# Share of Si replaced by Ga required for a given lattice parameter b of PtSi (Pnma)

This section determines, by r2SCAN calculations in VASP, the share of Si replaced by Ga that brings the lattice parameter b of PtSi (Pnma) to 3.6004 Å within 0.0010 Å. Only the settings 0, 6.25, 12.5 and 25 % can be computed.

The search begins at 6.25 %, where the value obtained is 3.6110 Å.

This is too high. A single run does not show the direction of change, so a second run is made at 12.5 %, giving 3.5999 Å.

The value at 12.5 %, 3.5999 Å, satisfies the target of 3.6004 Å.

Exact 3.6004 Å: about 12.22 %, by interpolation between runs.